Here's a search for the strain along [010] under uniaxial stress at which MoGeO5 (Pmn2_1) has a density of 4.62 g/cm³ (tolerance 0.01 g/cm³). All runs are PET-OMat-S, done in UPET 0.3.1. Runs are limited to -1.5, 0, +1.5 and +3 %, and no other settings are available.

The first run, at 0 %, gives 4.66 g/cm³. The current value is too high, and stretching a crystal usually lowers its density. That makes +1.5 % the sensible next step. It gave 4.61 g/cm³.

That sits within the tolerance of the target, so no further runs are needed. Total: two runs. Between the calculated settings, interpolation puts exactly 4.62 g/cm³ at around +1.20 %.